The question is this. At what isotropic strain does the pressure of CaO (zinc blende) reach 4.60 GPa, within 0.70 GPa? We answer it with PBE calculations in the unnamed code. Calculations can be run at -1.71, -0.4, +3.51 and +5.72 %, and at no other setting.

We start at -0.4 %. The result is 0.93 GPa. The current value is too low. It is known that compressing the lattice raises the pressure. This points towards -1.71 %, which gives 4.36 GPa. That lies within the tolerance. The search is complete after two runs.